The aim is to find the pressure at which the volume per atom of PdTe2 (CdI2 type) reaches 24.23 Å³, within 0.10 Å³. This is determined by calculations with r2SCAN in VASP. Calculations are available only at the following settings: 0, 2, 4 and 8 GPa.

An initial calculation at 0 GPa yields 25.06 Å³.

The present value is too high. As pressure lowers the volume per atom, the appropriate next setting is 2 GPa. The calculation at this setting gives 24.19 Å³.

As this lies within the tolerance, the search terminates here.